Finding the biaxial strain in the (100) plane that gives Nb3AlPtMo3 (Pmm2) a chosen mean nearest-neighbour distance

At what biaxial strain in the (100) plane does the mean nearest-neighbour distance of Nb3AlPtMo3 (Pmm2) reach 2.5644 Å, within 0.0020 Å? We answer this with calculations using PET-MAD-S 1.6 in UPET. Only the following settings are available for runs: -2.25, -1.5, -0.75 and 0 %.

Starting at -1.5 %, we find 2.5519 Å. Because stretching a crystal usually moves its atoms apart, a result that is too low points toward -0.75 %. Running at -0.75 %, we obtain 2.5641 Å. We have reached the target of 2.5644 Å within the tolerance, which ends the search.